For NbW3S8 (Imm2), the biaxial strain in the (010) plane giving a mean nearest-neighbour distance of 2.405 Å, with a tolerance of 0.001 Å, was searched for. The calculations were carried out at the r2SCAN+D3(BJ) level using VASP. The accessible settings are restricted to -3, -2, -1 and 0 %, and no runs are possible at any other value.

The starting point was 0 %, for which 2.411 Å was found. So far the result is too high. It is known that stretching a crystal usually moves its atoms apart. Accordingly, -2 % is chosen as the next setting, and 2.399 Å is obtained. The last two results, joined by a straight line, place the target at about -1.0 %. At -1 %, the nearest setting available, 2.405 Å was obtained. This lies within the tolerance, and the search is ended.